Which strain along [11-20] under uniaxial stress gives Nb4VC2N3 (P-6m2) a mean nearest-neighbour distance of 2.1773 Å, within 0.0009 Å? Calculations with PBEsol, carried out in Quantum ESPRESSO 7.5, settle this. Runs can be carried out at -2.25, -1.5, -0.75 and 0 %, and at no other setting.

The initial run is made at -2.25 % and gives 2.1674 Å. So far the value is too low. The relevant fact is that stretching a crystal usually moves its atoms apart. Accordingly, -1.5 % is tried next. Its result is 2.1714 Å. The last step went the right way but not far enough. The next run is at -0.75 %, further on. It gives 2.1756 Å. Since the last step fell short, the setting is pushed further to 0 %. The result is 2.1799 Å. The neighbouring settings -0.75 % and 0 % bracket the target of 2.1773 Å. Neither result lies within the tolerance. The closer of the two is -0.75 %, with 2.1756 Å. A straight line between the two results reaches the target at about -0.45 %.

Table 1 gathers the runs described in this section. Each row corresponds to one run, in the order performed.

| strain (%) | mean nearest-neighbour distance (Å) |
|---|---|
| -2.25 | 2.1674 |
| -1.5 | 2.1714 |
| -0.75 | 2.1756 |
| 0 | 2.1799 |